### Finding the pressure at which FeC5O5 (C2/c) reaches a chosen minimum direct gap

Problem: at which pressure does the minimum direct gap of FeC5O5 (C2/c) reach 4.79 eV, within 0.01 eV? We answer this with HSE06+D3 calculations in VASP 6.6.1. Calculations are available only at the following settings: 0, 1.5, 3 and 6 GPa.

To start, we try 6 GPa, which gives 4.72 eV.
Our first choice was an extreme setting, and it produced a value that is too low. Only one side of the range is left to search. Running 3 GPa gives 4.79 eV.
We have reached the target of 4.79 eV within the tolerance, so we stop.